### Selecting from crystals that contain copper by maximum instantaneous d-shell moment

Among 10 crystals that contain copper, the search is for one with a maximum instantaneous d-shell moment of 0.90 μB within 0.10 μB, using PBEsol+DMFT calculations in w2dynamics, one candidate at a time. The crystal structures had been relaxed with r2SCAN before these calculations. The calculations assume a paramagnet at 600 K.

From earlier calculations, the maximum lasting d-shell moments of the candidates are as follows.

| candidate | structure | max. lasting moment of a d shell (μB) |
|---|---|---|
| MnCu3Se2S2 | Cmm2 | 2.25 |
| Nb4Cu3 | P6/mmm | 0.13 |
| Cu8Ru | I4/mmm | 0.43 |
| TiTaCu | P4/nmm | 0.15 |
| MnCu4HgGe2Te8 | Amm2 | 4.31 |
| VCu3O4 | I-42m | 0.03 |
| Al2NiCu | Heusler | 0.00 |
| CuAsN2 | C2 | 0.01 |
| AlCuO2 | R-3m | 0.01 |
| ZnCuO2 | P3m1 | 0.95 |

Guiding the choice is a trend seen in earlier results for crystals that contain copper, where a larger maximum lasting d-shell moment mostly goes with a larger maximum instantaneous d-shell moment. The search opens with CuAsN2, which gives 0.26 μB. Since the result is below the target, the next candidate has a larger maximum lasting d-shell moment. The choice is ZnCuO2 (0.95 μB), which gives 0.98 μB. That value lies close enough to 0.90 μB, and this crystal ends the search after two runs.